Search among crystals that contain zinc for a given minimum direct gap

Of 13 crystals that contain zinc, one is sought whose minimum direct gap comes to 3.9 eV, within 0.2 eV. Each candidate is calculated in turn with HSE03 in VASP. Relaxation of the crystal structures was done first, with PBE. The mean atomic mass of each candidate is already known:

```
candidate  structure  mean atomic mass (u)
ZnCdO2          P3m1                    52
ZnTeO4          Pnma                    43
KNaZn2F6       Fm-3m                    31
BaZnAsF       P4/nmm                    74
ZnHgS2          P3m1                    83
ZnSnAsP           Cc                    72
BaZnPF        P4/nmm                    63
Zn2P2O7         C2/m                    28
ZnSO4           Pnma                    27
ZnHgTeSe         R3m                   118
Zn3CdTe3S       Pmm2                    90
ZnSeO4          Pnma                    35
MgZnGe2O6         R3                    33
```

For crystals that contain zinc, earlier results link a higher mean atomic mass to a smaller minimum direct gap in most cases. The choice of the next candidate follows this trend.

First comes MgZnGe2O6. Its minimum direct gap is 4.4 eV.

To lower the result, a crystal with a higher mean atomic mass is taken: ZnTeO4 (43 u). Its result is 2.5 eV.

A linear estimate from the last two results points to a mean atomic mass of about 36 u. The closest remaining candidate is ZnSeO4, at 35 u, which gives 3.8 eV.

At 3.8 eV, ZnSeO4 reaches the target of 3.9 eV, after three runs.